We look for the biaxial strain in the (001) plane that brings the density of states near the Fermi level of ZrV2 (cubic Laves) to 2.025 states/eV per atom, allowing a tolerance of 0.005 states/eV per atom. The calculations use PBEsol in FLEUR. Structural relaxation was carried out earlier with r2SCAN and not repeated for these calculations. Calculations are available only at -2.4, -1.2, 0, +1.2 and +2.4 %, so the answer has to be one of these settings.

At 0 %, the starting point, the result is 2.035 states/eV per atom. The value is above the target. With only one point we cannot tell the direction, so we try +2.4 % as well, which gives 2.059 states/eV per atom. A linear estimate based on the last two results gives about -1.0 %. The closest setting available is -1.2 %, and there the result is 2.022 states/eV per atom. Since this is within the tolerance of the target value, the search is complete after three runs.